## Searching crystals of space group Pm that contain nitrogen for a given band gap

Here's the question. We have 12 crystals of space group Pm that contain nitrogen. Which one has a band gap of 1.2 eV, within 0.1 eV? We calculate the band gap with PBE in the unnamed code, one candidate at a time.

The table below shows the volume per atom for each candidate. We have these from earlier calculations.

```
candidate	volume per atom (Å³)
Ge5SnN8	13.4
Hf5GeN8	15.6
ZrSi2N4	12.4
ScGa2InN4	13.4
GaIn2BN4	12.4
HfSi5N8	11.6
Si2GeN4	11.3
AlGa2InPN3	14.6
AlGaPN	15.7
Ta2NbCN2	11.8
Ga3AlN4	11.5
V3Bi3N8	16.8
```

For crystals of space group Pm that contain nitrogen, a larger volume per atom mostly goes with a smaller band gap. That is what earlier results show. So it guides our choice.

Start with HfSi5N8. It comes out at 2.9 eV. The value is too high, so we move to a larger volume per atom. We take AlGa2InPN3 (14.6 Å³) and get 0.0 eV. Below target. Next is ZrSi2N4, whose volume per atom is smaller, at 12.4 Å³. We get 2.1 eV. Above target. Next is Ge5SnN8, whose volume per atom is larger, at 13.4 Å³. We get 1.3 eV. That is within the tolerance of the target. So we have found it, after four runs.